## Sr4ScNbSe8 (C2/m): adjusting the pressure to reach a set density

Problem: at which pressure does the density of Sr4ScNbSe8 (C2/m) reach 4.7 g/cm³, within 0.1 g/cm³? We answer this with PBE calculations in VASP. Calculations are available only at the following settings: 0, 2, 4 and 6 GPa.

Starting at 4 GPa, the calculation yields 4.9 g/cm³. So far the result is too high. We know that pressure raises the density. Following that, the next run uses 2 GPa and yields 4.7 g/cm³. So 2 GPa is the answer, giving 4.7 g/cm³.